The search covers 10 crystals that contain strontium. For each candidate, SIESTA 5.4.2 calculates the formation energy with PBEsol. The target is -0.529 eV/atom, with a tolerance of 0.100 eV/atom. The following table lists the mean nearest-neighbour distance of each candidate. These values come from earlier calculations.

| candidate | structure | mean nearest-neighbour distance (Å) |
|---|---|---|
| BaSrTiSnO6 | F-43m | 2.144 |
| SrAu2Se4 | I4_1/a | 2.595 |
| SrZrO3 | cubic perovskite | 2.238 |
| Sr2MgSi2O7 | P-42_1m | 1.815 |
| BaSrTi2O6 | Pmm2 | 2.086 |
| Sr3LaSi8 | R32 | 2.656 |
| SrAg2Au3 | Cmmm | 2.870 |
| Ba2SrTi3O9 | Cmmm | 2.133 |
| SrRuSO2 | P4/mmm | 2.222 |
| BaSrTi2O6 | Imm2 | 2.078 |

Earlier results for crystals that contain strontium show that those with a larger mean nearest-neighbour distance mostly have a higher formation energy. This guides the choice of candidates.

Sr2MgSi2O7 is calculated first. It gives -3.168 eV/atom. The result lies below the target. The search moves to a larger mean nearest-neighbour distance. The next candidate is SrAu2Se4, with 2.595 Å. It yields -0.547 eV/atom. This crystal meets the tolerance. The search among candidates is complete.